# Matching a target formation energy within crystals of space group P2_1/c

The search covers 10 crystals of space group P2_1/c for a formation energy of 0.163 eV/atom, within 0.020 eV/atom. Each candidate is run separately with r2SCAN+D3(BJ) in VASP 6.6.1.

From earlier calculations, the candidates have the following volumes per atom:

\begin{tabular}{lr}
\hline
candidate & volume per atom (Å³) \\
\hline
GeSeS & 25.93 \\
S3Cl2 & 23.39 \\
C5Br4 & 21.29 \\
ZnSnN2 & 14.02 \\
ZnC2S4 & 18.42 \\
GeSe2 & 27.60 \\
P2Se3 & 25.19 \\
Se3Cl2 & 26.18 \\
TeH3C4 & 13.29 \\
Te3Cl2 & 30.97 \\
\hline
\end{tabular}

The choice is guided by earlier results for crystals of space group P2_1/c: a larger volume per atom has mostly come with a lower formation energy.

The search starts with C5Br4, which gives 0.108 eV/atom. To go up, the next choice is ZnC2S4, whose volume per atom of 18.42 Å³ is smaller. It gives -0.036 eV/atom. Against the rule of thumb, ZnC2S4 lands further from the target. The volume per atom alone does not decide the result, and the search continues. Since the result falls short of the target, the next candidate is chosen with a smaller volume per atom. This is TeH3C4, with a volume per atom of 13.29 Å³, and its calculation yields 0.176 eV/atom. This crystal fits the target, so the search stops here.